Here the task is to find, among 14 films with (110) faces, a crystal whose surface energy is 0.492 J/m², with a tolerance of 0.090 J/m². Each candidate is calculated separately with PBEsol, running GPAW 26.7.0. I start from the mean nearest-neighbour distance of the candidates, which is known from earlier calculations:

\begin{tabular}{lrrr}
\hline
candidate & crystal structure & film & mean nearest-neighbour distance (Å) \\
\hline
NaBi(110) & P4/mmm & 4.8 Å & 3.1974 \\
BAs(110) & zinc blende & 5.1 Å & 2.0398 \\
Mo6C5(110) & C2/m & 4.4 Å & 2.0153 \\
Sn(110) & I4\_1/amd & 4.1 Å & 2.9162 \\
TlCuSe2(110) & I-42d & 4.1 Å & 2.3926 \\
Li3Ag(110) & Fm-3m & 6.8 Å & 2.6850 \\
NaF(110) & rock salt & 16.4 Å & 2.2835 \\
NiRu3(110) & Pmmm & 6.5 Å & 2.5423 \\
CdS(110) & rock salt & 13.3 Å & 2.6237 \\
Li3Au(110) & Fm-3m & 6.6 Å & 2.6203 \\
Li2GaPd(110) & F-43m & 6.4 Å & 2.5242 \\
BN(110) & zinc blende & 3.8 Å & 1.4823 \\
InSb(110) & zinc blende & 11.5 Å & 2.8032 \\
ZrPtGe(110) & half-Heusler & 8.7 Å & 2.5754 \\
\hline
\end{tabular}

Earlier results tell me that, for films with (110) faces, the surface energy mostly goes down when the mean nearest-neighbour distance goes up. This guides which candidate I try next. For Mo6C5(110), the first candidate, I find 2.519 J/m². Since the value lies above the target, I choose a crystal with a larger mean nearest-neighbour distance. This is Sn(110) (2.9162 Å), which gives 0.575 J/m². This is close enough to the target of 0.492 J/m², so I stop here with this crystal after two runs.